Here we have 11 crystals of three elements, and we want the one whose Debye temperature is 216.2 K, give or take 10.0 K. The Debye temperature of each candidate gets calculated with SevenNet-0 in SevenNet 0.13.0, one after the other.

Earlier calculations have the mean nearest-neighbour distance for all the candidates, listed below.

\begin{tabular}{lrr}
\hline
candidate & structure & mean nearest-neighbour distance (Å) \\
\hline
Hg3Se2S & I-4m2 & 2.663 \\
Mg3GaN & Pm-3m & 2.353 \\
TaNb3N4 & P-6m2 & 2.215 \\
MgZn4O5 & R3m & 2.000 \\
NiSnSb2 & R3m & 2.530 \\
MgTiO3 & R3c & 1.904 \\
Co4Se7S & R3 & 2.394 \\
ZrHf3N4 & P-6m2 & 2.272 \\
Zn2SnF6 & P-62m & 2.121 \\
HfNbB2 & R-3m & 2.361 \\
AlIn3O6 & R3 & 2.021 \\
\hline
\end{tabular}

Because earlier results for crystals of three elements show a larger mean nearest-neighbour distance mostly paired with a lower Debye temperature, the mean nearest-neighbour distance guides which candidate to try. The search opens with AlIn3O6, with a Debye temperature of 458.9 K. The result exceeds the target, and the search turns to a larger mean nearest-neighbour distance. The choice is Co4Se7S, at 2.394 Å, which yields 325.7 K. That is too high, so a crystal with a larger mean nearest-neighbour distance comes next: NiSnSb2, with a mean nearest-neighbour distance of 2.530 Å. It gives 111.7 K. So this is where the search ends up after three runs. From the results so far and the rule we used to steer it, the crystal we want should have a mean nearest-neighbour distance between 2.394 Å and 2.530 Å, with 216.2 K as the goal. None of the candidates we haven't tried yet falls inside that range. The closest result was for NiSnSb2, at 111.7 K.